Screening crystals that contain ruthenium for formation energy

Calculations with LDA in VASP, done one candidate at a time, are used to find which of 16 crystals that contain ruthenium has a formation energy of -2.1633 eV/atom within 0.1000 eV/atom.

Known values of mean atomic mass for all candidates are listed below.

| candidate | mean atomic mass (u) |
|---|---|
| Ni4PtRuSi6 (I-42m) | 58.29 |
| Sr2CaRu3O9 (Cmmm) | 44.17 |
| NbRuW2O8 (Cmmm) | 57.47 |
| NbCoRuMo (Pmmm) | 87.21 |
| Ir3Ru2Si10 (I4/mmm) | 70.64 |
| NiPtRuSi6 (P3m1) | 58.15 |
| TaCoIrRu (Pmmm) | 133.29 |
| Ru6CN2 (P312) | 71.83 |
| RuWN2 (P3m1) | 78.23 |
| Fe3NiPtRu (P3m1) | 87.06 |
| RuS2 (rutile) | 55.06 |
| NbAlRu2 (Heusler) | 80.51 |
| La2RuBiO6 (Fm-3m) | 68.39 |
| Al4CuRu (Cmmm) | 45.42 |
| AgPtRu3 (R3m) | 121.23 |
| TaRhRu2 (P4/mmm) | 121.50 |

For crystals that contain ruthenium, earlier results show that the formation energy is mostly higher where the mean atomic mass is higher. This rule guides which candidate comes next.

For NbAlRu2, the first candidate, the calculation gives -0.6373 eV/atom.

Since the result exceeds the target, Sr2CaRu3O9 follows, its mean atomic mass being lower at 44.17 u. The result is -2.1540 eV/atom.

With this result, the crystal sought has been found, and the search stops after two runs.